**SiC (P6_3mc): mean nearest-neighbour distance against biaxial strain in the (10-10) plane**

Problem: find the biaxial strain in the (10-10) plane for which the mean nearest-neighbour distance of SiC (P6_3mc) equals 1.895 Å within a tolerance of 0.001 Å. Calculations use MACE-MPA-0 in MACE. Consider only -0.5, 0, +0.5 and +1 %, since runs at any other setting are not possible here.

Start with 0 %. The result is 1.900 Å. The value so far is too high. Since stretching a crystal usually moves its atoms apart, the next setting is -0.5 %. It gives 1.895 Å. The value is accepted. In total, two runs were made.